Which of 13 crystals of three elements has a density of 7.854 g/cm³, within 0.100 g/cm³? The density is calculated with PBE in CP2K, one candidate at a time. The following table lists the mean atomic mass of each candidate, which is already known.

\begin{tabular}{lrr}
\hline
candidate & structure & mean atomic mass (u) \\
\hline
SrCuO2 & Cmcm & 46 \\
In3SbAs2 & Imm2 & 103 \\
CoNi2Si6 & I4/mmm & 38 \\
LaZnNi & P-62m & 88 \\
SnPb3Se4 & P4/mmm & 132 \\
ScSbO4 & Cmmm & 38 \\
TaNbS5 & Amm2 & 62 \\
YAlO3 & P3m1 & 33 \\
In8CuAg3 & C222 & 109 \\
CaZn2Sb2 & P-3m1 & 83 \\
Ti2FeCo & Heusler & 53 \\
ScAgO2 & R-3m & 46 \\
Zn5Te4S & R3m & 87 \\
\hline
\end{tabular}

The choice is guided by earlier results for crystals of three elements: in these, a higher mean atomic mass mostly accompanies a higher density.

The first candidate is ScSbO4, whose density comes out as 5.125 g/cm³. This is too low, so a crystal with a higher mean atomic mass is taken next: In8CuAg3, whose mean atomic mass is 109 u. It gives 7.905 g/cm³. The crystal therefore meets the requirement, and the search stops after two runs.